Search over biaxial strain in the (001) plane for a chosen volume per atom of Si5GeN8 (I-4)

This search looks for the biaxial strain in the (001) plane at which the volume per atom of Si5GeN8 (I-4) equals 9.975 Å³ within 0.010 Å³. Each run is a PBE calculation in VASP. The workflow only runs at a fixed set of settings, so I can choose among -0.8, 0, +0.8 and +1.6 % and no other values.

Starting at 0 %, I get 10.046 Å³.

At this point the result was too high. It is known that stretching a crystal usually gives it more volume, so the next run used −0.8 % and gave 9.970 Å³.

The run at −0.8 % meets the target of 9.975 Å³ with 9.970 Å³, after two runs in total.

Exactly 9.975 Å³ would lie at about −0.747 %, interpolated between the runs.